At which share of S replaced by Se does the Young's modulus of Zn2CdHgS4 (Pm) reach 46.0 GPa, within 0.6 GPa? Calculations with MACE-MPA-0+D3(BJ) in MACE answer this. Runs are possible only at 0, 25, 50, 75 and 100 %.

The search begins at 0 %, which gives 55.4 GPa. The first run used an end setting. Its result is too high. So the remaining candidates all lie on one side. The run at 50 % comes next. It yields 49.3 GPa.

The linear estimate from the last two runs is about 77 %. The next run uses the nearest available setting, 75 %, and gives 46.3 GPa. This matches the target of 46.0 GPa within the tolerance. The search stops here.